## A survey of crystals of space group Fm-3m for a chosen effective electron mass

To find which of 11 crystals of space group Fm-3m reaches an effective electron mass of 0.87 mₑ within 0.02 mₑ, the candidates are calculated one after another with the unnamed code at the r2SCAN+rVV10 level.

For each of the candidates, the band gap has already been calculated in earlier work, and these values are collected in the table below.

| candidate | band gap (eV) |
|---|---|
| TiSnPb2O6 | 3.095 |
| Tl2SnCl6 | 2.808 |
| Cs2GePbI6 | 1.014 |
| Ba2TaAlO6 | 4.138 |
| Sr2ZrHfO6 | 4.114 |
| Sr2HfGeO6 | 5.382 |
| Ba2TaAsO6 | 2.555 |
| Mg2TaAlO6 | 2.437 |
| TaAlPb2O6 | 3.165 |
| Sr2HfPbO6 | 3.340 |
| Ba2TiPbO6 | 2.047 |

Since earlier results for crystals of space group Fm-3m show that those with a larger band gap mostly have a larger effective electron mass, the band gap of each candidate offered a guide to where its effective electron mass would lie.

Sr2HfPbO6 is taken as the first candidate and yields 0.34 mₑ. Because the last value is too low, Sr2HfGeO6 is chosen next for its larger band gap of 5.382 eV, yielding 0.87 mₑ. As this result meets the target within the tolerance, this crystal is the one being looked for, and the search was complete after two runs.